Tuning the density of ScInO3 (C2/m) by pressure

This search concerned the pressure needed for ScInO3 (C2/m) to reach a density of 5.577 g/cm³, within 0.020 g/cm³. The density was calculated with PBEsol, using SIESTA. Runs could be performed only at 0, 2.5, 5 and 10 GPa.

The first run, at 0 GPa, gave 5.432 g/cm³. The result up to this point had been too low. As pressure raises the density, 2.5 GPa lay on the side that should correct this, and it gave 5.522 g/cm³. A linear estimate from the last two runs put the target at about 4.0 GPa, so the next run was made at the nearest available setting, 5 GPa. It gave 5.609 g/cm³. No setting met the tolerance. The neighbouring settings 2.5 GPa and 5 GPa bracketed the target of 5.577 g/cm³, and the nearer result came from 5 GPa, at 5.609 g/cm³. Linear interpolation between them placed the target at about 4.1 GPa.